# Locating a target net spin moment per atom among films with (100) faces

The task is to pick, from 10 films with (100) faces, a crystal with a net spin moment per atom of 1.019 μB within 0.070 μB. We calculate the net spin moment per atom with PBEsol in SIESTA 5.4.2, one candidate at a time. The geometries used here come from an earlier relaxation with PBE. We begin from the density of states near the Fermi level of each candidate, known from earlier calculations and shown in the table below.

```
candidate,crystal structure,film,DOS within 0.2 eV of the Fermi level (states/eV per atom)
TiVO4(100),I-4m2,5.7 Å,0.295
MnFeNi2(100),I-4m2,7.1 Å,1.010
Ni3Pt(100),C2/m,8.5 Å,1.719
MnFe6(100),C2/m,4.4 Å,1.381
TiTa3NbC5(100),–,"9 Å, Ti at the surface",0.384
AlFe6AsN2(100),I-42m,7.8 Å,0.989
VO2(100),P4_2/mnm,11.5 Å,0.454
FePt2Mo(100),–,"9 Å, Fe at the surface",1.041
Fe2Ni3(100),C2/m,10.8 Å,1.065
MnGaGe(100),P4/nmm,5.9 Å,0.728
```

Since earlier results for films with (100) faces show that a higher density of states near the Fermi level mostly goes with a larger net spin moment per atom, this trend serves as a guide in the search.

A first calculation for Fe2Ni3(100) yields a net spin moment per atom of 1.507 μB.

The result is too high. Following the rule of thumb, we pick MnGaGe(100), which has a lower density of states near the Fermi level of 0.728 states/eV per atom, and obtain 0.971 μB.

This is the crystal we wanted, and the search ended after two runs.